Al4SbAs3 (R3m): mean nearest-neighbour distance controlled by biaxial strain in the (0001) plane

Target: a mean nearest-neighbour distance of 2.490 Å ± 0.001 Å for Al4SbAs3 (R3m). Setting varied: biaxial strain in the (0001) plane. Method: PET-OMAD-S, run in UPET. Only the settings -2, -1, 0, +1 and +2 % are available for runs.

A first run at -2 % yields 2.468 Å. The result so far is too low. As stretching a crystal usually moves its atoms apart, the search moves to 0 %, which yields 2.481 Å. By a straight line through the last two points, the target lies at about +1.4 %. +1 % is nearest and gives 2.486 Å. The last two runs give a linear estimate of about +1.8 %. At +2 %, the nearest available setting, the result is 2.490 Å. The result is close enough to 2.490 Å, and the search is complete after four runs.

The table lists every run, in order of execution.

```
strain (%)  mean nearest-neighbour distance (Å)
-2                                        2.468
0                                         2.481
1                                         2.486
2                                         2.490
```